To find the biaxial strain in the (11-20) plane that brings the minimum direct gap of Ge2SiN4 (R3m) to 1.50 eV within 0.03 eV, a series of PBEsol calculations was run in Quantum ESPRESSO 7.5. Calculations are, however, available only at 0, +1.5, +3 and +4.5 %, so the answer must be drawn from these settings alone.

We begin at +1.5 %, which gives 1.70 eV. The value exceeds the target. Since one run alone does not reveal the direction of change, a further calculation is performed at +4.5 %, yielding 1.31 eV. On a linear estimate, the target should be met at approximately +3.0 %. The closest setting on offer is +3 %, and there the result is 1.50 eV. With the target met to within the tolerance, nothing further is required.